Using GPAW 26.7.0 with PBEsol, we search for the thickness of a film with (11-20) faces at which ZnCdO2 (P3m1) reaches a minimum direct gap of 0.90 eV, within 0.02 eV. These calculations start from structures that had been relaxed with r2SCAN, not with the method used for the values themselves. Calculations are available only at the following settings: 5.1, 6.8, 8.4 and 10.1 Å.

At 5.1 Å, the first calculation gives 1.08 eV.

Since the first run already sat at one end of the range of settings and its value was too high, the remaining candidates all lie on one side of it. Of these, 6.8 Å comes next, and it gives 0.89 eV. This lies close enough to the target, and we stop here.